**Search for the strain along [001] under uniaxial stress that gives Al2GaInN4 (P-42m) the wanted volume per atom**

Calculations with PET-OMat-S (UPET) were used to establish which strain along [001] under uniaxial stress brings the volume per atom of Al2GaInN4 (P-42m) to 12.214 Å³, with a tolerance of 0.006 Å³. At -1.6, -0.8, 0, +0.8 and +1.6 %, and at no other setting, runs could be performed.

At -1.6 %, the initial value is 12.081 Å³.

So far the result is too low, and stretching a crystal usually gives it more volume. The search therefore moves to 0 %, where the value is 12.142 Å³.

Next, +1.6 % is chosen as the available setting nearest to +1.89 %, where a straight line through the last two results meets the target. It gives 12.210 Å³.

That is close enough to 12.214 Å³, and the search concludes after three runs.